### Lattice parameter c of Ti2NbMo3N6 (P3m1) as a function of pressure

The aim is the pressure giving Ti2NbMo3N6 (P3m1) a lattice parameter c of 16.0139 Å, within 0.0070 Å, found by MACE-MPA-0 calculations in MACE. Results are available solely for 0, 2.5, 5 and 7.5 GPa.

The search starts at 0 GPa, with 16.1014 Å. It is known that pressure usually shortens the lattice parameters. As the value obtained so far is too high, 2.5 GPa is chosen next and yields 16.0577 Å. By a straight line through the two latest runs, the target lies at about 5.0 GPa, so 5 GPa is next, giving 16.0130 Å. The target of 16.0139 Å is thus met within the tolerance.

A complete list of the runs, in the order made, follows.

```
pressure (GPa),c (Å)
0,16.1014
2.5,16.0577
5,16.0130
```